Which of 11 crystals of space group P3m1 reaches a transverse speed of sound of 2.175 km/s, within 0.100 km/s? Each candidate is calculated in turn with SevenNet-0 in SevenNet.

The volume per atom of each candidate, known from earlier calculations, is listed below.

| candidate | volume per atom (Å³) |
|---|---|
| ScAlInN3 | 11.1 |
| ZrHfTaN3 | 11.6 |
| Al2GaAs3 | 23.6 |
| ScInN2 | 15.3 |
| NbSi5C6 | 11.1 |
| Al3P2N | 17.0 |
| KTiTlF6 | 16.7 |
| BaSrPbF6 | 18.5 |
| EuSnAsN | 23.4 |
| CdSiSbN | 21.0 |
| Ta2NbCN2 | 11.3 |

Earlier results for crystals of space group P3m1 show that those with a larger volume per atom mostly have a lower transverse speed of sound. The choice of candidate follows this rule.

1. For CdSiSbN, the first candidate, the transverse speed of sound comes out as 1.460 km/s.
2. Since the result is too low, BaSrPbF6 is taken next, with its smaller volume per atom of 18.5 Å³. It gives 2.195 km/s.

This is the crystal in question, and no further candidates need be examined.